# Target lattice parameter c of Ga2O3 (C2/m): determination of the share of Ga replaced by Al

Calculations with PET-OMAD-S in UPET determine the share of Ga replaced by Al at which the lattice parameter c of Ga2O3 (C2/m) comes to 5.730 Å, within 0.009 Å. Calculations are available only at 0, 25, 50, 75 and 100 %.

First run: 100 %, with 5.645 Å. The first run used an extreme setting and gave a value that is too low, which leaves settings on one side only. The next is 75 %, giving 5.689 Å.

The last two runs, joined by a straight line, reach the target at about 52 %. The run at 50 %, the nearest setting, yields 5.729 Å. The target 5.730 Å is met within the tolerance, which ends the search after three runs.